For ZnSe (zinc blende), the share of Zn replaced by Be is sought at which its maximum zone-centre vibration frequency comes to 631.7 cm⁻¹, within 20.0 cm⁻¹, by means of r2SCAN+D3(BJ) calculations performed with the unnamed plane-wave code. Calculations are available only at 0, 25, 50, 75 and 100 %, so the answer can be given only in terms of these settings.

The first run, at 50 %, gives 522.3 cm⁻¹. With the value too low and only one point available, it is unclear which way the setting should move, so a further run is made at 75 %, where the result is 562.2 cm⁻¹. The change went the right way without going far enough, so a run further along, at 100 %, follows. It gives 621.4 cm⁻¹. The result is thus within the tolerance, which concludes the search after three runs.

Taken together, the runs of this section appear in the following table in chronological order.

```
share replaced (%)	max. vibration at Γ (cm⁻¹)
50	522.3
75	562.2
100	621.4
```